For 14 crystals that contain hafnium, the question is which one has a formation energy of -3.36 eV/atom, give or take 0.08 eV/atom. The formation energy of each candidate is calculated in turn with LDA in Quantum ESPRESSO. Below, each candidate is shown with its mean atomic mass, which is available in advance.

| candidate | structure | mean atomic mass (u) |
|---|---|---|
| HfW2MoN2 | P4mm | 111.7 |
| HfSi5C6 | P3m1 | 32.6 |
| Zr2HfTaNb4W4 | Pmm2 | 137.4 |
| Hf2TiVO8 | Pmmm | 48.6 |
| HfVCN | R3m | 63.9 |
| HfMoC | P3m1 | 95.5 |
| Hf2TaC3 | P-3m1 | 95.7 |
| Hf2AlRu3 | P-3m1 | 114.5 |
| HfTa2N3 | P-6 | 97.1 |
| Hf5NbN6 | P-3m1 | 89.1 |
| ZrHf2Nb3N6 | P3m1 | 67.6 |
| ZrHfNb2W2 | Pmma | 137.2 |
| HfSi2 | Fddd | 78.2 |
| Hf2Cu | I4/mmm | 140.2 |

Within crystals that contain hafnium, earlier results point to a higher formation energy for those with a higher mean atomic mass, in most cases. This serves as a guide in the search.

1. A first calculation for HfMoC yields a formation energy of -0.47 eV/atom.
2. With the result too high, Hf2TiVO8 follows, having a lower mean atomic mass of 48.6 u. It gives -3.41 eV/atom.

This crystal is the one that was looked for, found after two runs.